## Locating the biaxial strain in the (001) plane that yields a desired mean nearest-neighbour distance for CoNi2PtSi4 (Pm)

At which biaxial strain in the (001) plane does the mean nearest-neighbour distance of CoNi2PtSi4 (Pm) reach 2.3101 Å, within 0.0010 Å? We answer this with PBEsol calculations in CP2K. Calculations are available only at -1.2, 0, +1.2 and +2.4 %.

At 0 %, the initial calculation yields 2.2956 Å. The value obtained so far is too low. It is known that stretching a crystal usually moves its atoms apart, so the search moves to +2.4 % and obtains 2.3108 Å. No further adjustment is required, as this result meets the tolerance.